Which of 15 crystals that contain silver comes to a formation energy of -2.3627 eV/atom, within 0.0900 eV/atom, is found by calculating the candidates one after another with vdW-DF-cx in SIESTA.

The mean atomic mass of every candidate is already known and is listed in the table below.

| candidate | mean atomic mass (u) |
|---|---|
| CoAgAs4 (P2_1/c) | 78 |
| AlAgSe2 (I-42d) | 73 |
| La4Al12CuAgAu2 (I4mm) | 72 |
| Rb3Cr2AgO8 (P-3m1) | 43 |
| AlAgO2 (P4/mmm) | 42 |
| ZnAg2SnS4 (I-4) | 66 |
| CoAgBi4 (P2_1/c) | 167 |
| Cu2AgSb (P-6m2) | 89 |
| AgSiF6 (P-1) | 31 |
| Cu3AgBr4 (P-43m) | 77 |
| AlAgPCl (R3m) | 50 |
| TaAgS2 (P6_3mc) | 88 |
| InAg9AuGe (Pm) | 113 |
| CuAg (R-3m) | 86 |
| NbAgSe2O7 (Cmcm) | 43 |

The choice of candidates is guided by what earlier results show for crystals that contain silver: a higher mean atomic mass usually comes with a higher formation energy. For InAg9AuGe, tried first, the formation energy is -0.0010 eV/atom. The last result lies above the target, which calls for a lower mean atomic mass. The candidate AgSiF6, at 31 u, yields -2.3561 eV/atom. This result is within the tolerance, and so this crystal is the answer to the search.